**Screening crystals that contain aluminium for a target formation energy**

You want to know which of 15 crystals that contain aluminium comes to a formation energy of −2.86 eV/atom, give or take 0.10 eV/atom. I work through them one at a time with SevenNet-0 in SevenNet 0.13.0. The table below lists the mean nearest-neighbour distance of each candidate from earlier calculations.

| candidate | structure | mean nearest-neighbour distance (Å) |
|---|---|---|
| AlCuSnO4 | Imma | 1.98 |
| AlBiAsP | P3m1 | 2.55 |
| TaAlO4 | P-42_1m | 1.90 |
| Al10GaInP6N6 | P1 | 2.07 |
| AlCuPd2 | Pmmm | 2.60 |
| LiAlSi2O6 | C2/c | 1.70 |
| ScAlAg2O4 | P-3m1 | 2.06 |
| Al3InO6 | C2/m | 1.84 |
| VAlFe2 | Heusler | 2.47 |
| Al3AsP2 | Imm2 | 2.39 |
| TiAlO3 | P6_3/mmc | 1.96 |
| Al3GaAs3P | Cm | 2.43 |
| Al2CoPtRu2 | P4mm | 2.51 |
| AlGa3In2P6 | P3m1 | 2.42 |
| Al5As4P | I-4 | 2.43 |

Among crystals that contain aluminium, a larger mean nearest-neighbour distance mostly goes with a higher formation energy, according to earlier results. That guides which candidate I try. First comes Al5As4P. Its formation energy is −0.53 eV/atom. The value is too high. Next is LiAlSi2O6, with a smaller mean nearest-neighbour distance of 1.70 Å, and it gives −2.81 eV/atom. LiAlSi2O6 comes out at −2.81 eV/atom, close enough to −2.86 eV/atom, after two runs.